Problem: at which pressure does the mean nearest-neighbour distance of Al5Cu (Pmmn) reach 2.685 Å, within 0.002 Å? Calculations with EAM in LAMMPS answer this. The set of settings for which results can be obtained is limited to 0, 1.5, 3 and 4.5 GPa.

First run: 3 GPa, result 2.663 Å. The current result is too low. It is known that pressure usually brings the atoms closer together. The search therefore moves to 0 GPa, which yields 2.685 Å. This meets the target 2.685 Å within the tolerance. The search ends, having taken two runs.